We look for the biaxial strain in the (001) plane at which the density of states near the Fermi level of NbSF2 (P4/mmm) reaches 0.435 states/eV per atom within 0.004 states/eV per atom, and answer this with MS2 calculations in GPAW. Calculations are possible at -4.5, -3, -1.5 and 0 % and at no intermediate or further settings.

The first run, at 0 %, gives 0.472 states/eV per atom. A first result above the target at the outermost setting leaves only one direction open. The search therefore turns to -3 % and finds 0.410 states/eV per atom. From a linear estimate through the last two runs, the target lies at about -1.8 %. The closest setting we can use is -1.5 %, which gives 0.438 states/eV per atom. This is close enough to the target of 0.435 states/eV per atom, which ends the search after three runs.